This memo tracks a search on CuPt (P4mm). The strain along [100] under uniaxial stress is varied until the density is 16.391 g/cm³ within 0.010 g/cm³. All runs use PET-OMAD-S in UPET. Runs are possible at -4.5, -3, -1.5 and 0 % only.

Run 1 at 0 % gives 16.263 g/cm³. It is known that stretching a crystal usually lowers its density. The value is too low, so -3 % is the next setting. It gives 16.397 g/cm³. This falls within the tolerance, and the search is done.